Selecting one of the crystals that contain magnesium by its minimum direct gap

This experiment searches 16 crystals that contain magnesium for a minimum direct gap of 5.3 eV, with a tolerance of 0.2 eV. The minimum direct gap of each candidate is obtained separately with PBEsol in Quantum ESPRESSO. The crystal structures had been relaxed beforehand with PBE. The mean atomic mass of each candidate is already known and is listed below.

```
candidate      structure  mean atomic mass (u)
CaMgF4              Cmcm                 23.40
MgHfAl2O6            R32                 35.28
MgHgTeSe            Pmm2                107.87
Mg3Cd5Te8             Pm                103.49
Mg4PdO6             R-3c                 27.24
MgZnRh4O8          F-43m                 44.95
MgCdSn2O6             R3                 47.01
Mg2ZrHfO6         P4/mmm                 41.43
MgH4Cl2O2           C2/m                 14.58
Mg2ZnCdO4           P4mm                 36.30
MgSiN2             I-42d                 20.10
CaMgF4            Pmn2_1                 23.40
MgO          zinc blende                 20.15
MgCdSeS             P3m1                 61.94
MgGeO3              C2/m                 28.99
MgZn5Cd2Se8         P3m1                 75.49
```

For crystals that contain magnesium, previous results show that the minimum direct gap is mostly smaller where the mean atomic mass is higher. The next candidate is chosen with this in mind.

Candidate 1: MgCdSn2O6. Result: 1.6 eV. The result falls short of the target. The next candidate therefore has a lower mean atomic mass: MgH4Cl2O2 (14.58 u), which gives 5.3 eV. The crystal sought has thus been found, and the search is complete.